Choice of a crystal among crystals of three elements by minimum direct gap

The task is to find, among 11 crystals of three elements, one with a minimum direct gap of 1.4 eV within 0.1 eV. Candidates are calculated one by one with LDA in GPAW.

The table gives the mean nearest-neighbour distance of the candidates, known from earlier calculations.

| candidate | structure | mean nearest-neighbour distance (Å) |
|---|---|---|
| LiScBr4 | Cmmm | 2.588 |
| NaNbN2 | R-3m | 2.173 |
| AlIn2P3 | P3m1 | 2.430 |
| ZrGeO4 | I4_1/a | 1.835 |
| HfSiO4 | F-43m | 1.673 |
| Ga3AlAs4 | P-4m2 | 2.438 |
| KAuCl4 | I4/mcm | 2.417 |
| GeSiC2 | P3m1 | 1.905 |
| ZnGeP2 | I-42d | 2.318 |
| GaBP2 | P3m1 | 2.067 |
| HfSnO4 | Cmmm | 2.051 |

The search is guided by a trend seen in earlier results for crystals of three elements: where the mean nearest-neighbour distance is larger, the minimum direct gap is mostly smaller.

Starting with ZnGeP2, the result is 1.2 eV. To raise the result, a crystal with a smaller mean nearest-neighbour distance is taken: NaNbN2 (2.173 Å). Its result is 1.4 eV. This crystal meets the target of 1.4 eV within the tolerance and is the one that was looked for.